Goal: find the biaxial strain in the (010) plane at which the volume per atom of Ba3SrCu4O8 (Cm) reaches 16.69 Å³, within 0.03 Å³. Calculated with optPBE-vdW in VASP 6.6.1. The available settings are 0, +1, +2 and +3 %. Nothing in between can be run.

First run at 0 %: 16.46 Å³.
So far the value is too low. We know that stretching a crystal usually gives it more volume. That points to +1 %, which gives 16.67 Å³.
This is within the tolerance of the target. The search ends.